## Setting the volume per atom of SrTi2PbO6 (P4/mmm) through the biaxial strain in the (001) plane

Here is the question. At which biaxial strain in the (001) plane does the volume per atom of SrTi2PbO6 (P4/mmm) reach 12.250 Å³, within 0.020 Å³? We answer it with MACE-MPA-0 calculations in MACE 0.3.16. There are runs at -3, -2, -1 and 0 %. Those are the only settings we can use.

The first run is at 0 %. It gives 12.402 Å³.

Right now we are too high. From physics, stretching a crystal usually gives it more volume. So the next run should use -1 %. That run gives 12.250 Å³.

That result falls inside the tolerance. The search ends here, with two runs in total.